Setting the minimum direct gap of CsAlTeSe (Fmmm) through the strain along [010] under uniaxial stress

I looked for the strain along [010] under uniaxial stress at which the minimum direct gap of CsAlTeSe (Fmmm) reaches 2.336 eV, within 0.007 eV, by calculating it with optB88-vdW in CP2K. Only -1.5, 0, +1.5 and +3 % can be used as settings.

The first run, at 0 %, gives 2.290 eV. The first result lies below the target. To find out which way to go, I made a second run at +1.5 % and obtained 2.334 eV. This is within the tolerance of the target, so I stopped the search here.